## Biaxial strain in the (001) plane as a control on the density of Ta2Nb2CN3 (I4/mmm)

Using PET-OMAD-S in UPET, we look for the biaxial strain in the (001) plane that brings the density of Ta2Nb2CN3 (I4/mmm) to 11.21 g/cm³, within 0.04 g/cm³. Runs are available at -1.5, 0, +1.5 and +3 % and at no other setting, so the answer must be one of these.

The first run, at 0 %, gives 11.74 g/cm³. So far the result is too high. We know that stretching a crystal usually lowers its density. This points us to +1.5 %, and the run there gives 11.47 g/cm³. A linear estimate from the last two runs points to about +2.9 %. We run at +3 %, the closest setting we have, and get 11.21 g/cm³. This is within the tolerance, so the search stops here.

The following table gathers each of these runs in the sequence we performed them.

```
strain (%)  density (g/cm³)
0                     11.74
1.5                   11.47
3                     11.21
```